Here 11 crystals that contain sulfur are screened for a maximum zone-centre phonon frequency without LO shift of 333 cm⁻¹, with a tolerance of 10 cm⁻¹, by calculating one candidate after the other with SevenNet-0 in SevenNet. From earlier calculations, the volume per atom of each candidate is already known:

| candidate | volume per atom (Å³) |
|---|---|
| Y2CuS4 (I4/mmm) | 20.38 |
| Na2Li2SeS (R3m) | 21.50 |
| MgTi2Se2S2 (C2/m) | 19.25 |
| ScGa3Ge2S8 (C222) | 20.36 |
| TaSO (Cmmm) | 15.38 |
| Hg5Se2S3 (Cm) | 28.54 |
| SnSO3 (P2_1/m) | 16.41 |
| Rb4Ni3Pd3S8 (C2) | 24.83 |
| Ce2ZrS6 (P-3m1) | 22.64 |
| HgPb5Se2S4 (P-6m2) | 34.02 |
| ZnHg2Te2S (Imm2) | 30.85 |

For crystals that contain sulfur, earlier results show that the maximum zone-centre phonon frequency without LO shift is mostly lower where the volume per atom is larger, so the search follows that trend. The first candidate is SnSO3, and its maximum zone-centre phonon frequency without LO shift comes out at 829 cm⁻¹. The result is too high, so a crystal whose volume per atom is larger comes next. That is HgPb5Se2S4 (34.02 Å³), which gives 243 cm⁻¹. From a straight line through the last two points, the target should lie at a volume per atom of around 31.32 Å³. ZnHg2Te2S, at 30.85 Å³, is the closest of those left and gives 215 cm⁻¹. For ZnHg2Te2S the value went the wrong way despite the rule of thumb, which shows that the volume per atom alone does not decide the outcome. Even so, the search goes on. As the result lies below the target, the search continues with Hg5Se2S3, where the volume per atom is smaller at 28.54 Å³, and obtains 256 cm⁻¹. Drawing a straight line through the two most recent results suggests a volume per atom near 24.20 Å³, so the next candidate is Rb4Ni3Pd3S8, with 24.83 Å³, which yields 343 cm⁻¹. This crystal fits the requirement, so no further candidates need to be checked.